The target is a mean nearest-neighbour distance of 2.3665 Å for NiRhAs (P4/nmm), with a tolerance of 0.0010 Å. The setting varied is thickness of a film with (100) faces. Each run is a PET-MAD-S 1.6 calculation in UPET. Only 3.6, 5.3, 7.1 and 8.9 Å can be used as settings.

At 8.9 Å, the first result is 2.3512 Å.

The search began at the end of the range. That first value was too low. So the remaining settings all lie on one side. Next comes 7.1 Å, which gives 2.3513 Å.

The last change moved the value the right way. Going further, to 5.3 Å, gives 2.3658 Å.

This is within the tolerance of the target. The search ends.